We're looking among 16 crystals of space group P-3m1 for one with a maximum zone-centre phonon frequency without LO shift of 653.5 cm⁻¹, give or take 30.0 cm⁻¹. Each candidate is calculated with PBE in GPAW 26.7.0, one after the other.

Each candidate's bulk modulus is already known from earlier calculations, and the table shows them.

| candidate | bulk modulus (GPa) |
|---|---|
| Ca2PbF6 | 72.1 |
| KIn2AgSe2 | 34.0 |
| Ge3TeS2 | 58.4 |
| NiPdBi2 | 90.7 |
| Ge2PbTe3 | 44.7 |
| SiSn | 50.0 |
| Ta2VC3 | 310.4 |
| CsInI2 | 10.8 |
| Ag3I2Br | 35.9 |
| HfTa2C3 | 297.6 |
| CuAuSn2 | 76.0 |
| Rb2PtC2 | 36.3 |
| Rb3I2Br | 10.1 |
| Al6CuPt2 | 114.3 |
| GeSn2Te2Se | 46.2 |
| Mg2GeO4 | 107.2 |

For crystals of space group P-3m1, the bulk modulus and the maximum zone-centre phonon frequency without LO shift have mostly risen together in earlier results: a higher bulk modulus, a higher maximum zone-centre phonon frequency without LO shift. That tells us where to look next.

1. For the first run we take NiPdBi2 and get 185.4 cm⁻¹.
2. We're under the target, so the next candidate should have a higher bulk modulus. Al6CuPt2 has 114.3 GPa, and it comes out at 289.6 cm⁻¹.
3. The value is below the target, so we move to HfTa2C3, with its higher bulk modulus of 297.6 GPa. It gives 647.6 cm⁻¹.

That meets the target of 653.5 cm⁻¹ within the tolerance, so this crystal is the answer. The search took three runs.